# Finding the biaxial strain in the (001) plane that sets the mean nearest-neighbour distance of Mg3ZnS4 (Pm-3m)

This search looks for the biaxial strain in the (001) plane at which Mg3ZnS4 (Pm-3m) has a mean nearest-neighbour distance of 2.55 Å, within 0.01 Å. Each run uses PBEsol in Quantum ESPRESSO. Runs are available only at -2.25, -1.5, -0.75 and 0 %.

The first setting is 0 %. It gives 2.57 Å. The last result was too high. The next setting was chosen on the side indicated by a known effect. That effect is that stretching a crystal usually moves its atoms apart. With -1.5 %, the value is 2.53 Å. From a straight line through the last two runs, the target lies at about -0.75 %. At -0.75 %, the nearest setting, the result is 2.55 Å. The search finished after three runs. The last result is within the tolerance.

All runs are listed below in the order they were made.

```
strain (%)  mean nearest-neighbour distance (Å)
0                                          2.57
-1.5                                       2.53
-0.75                                      2.55
```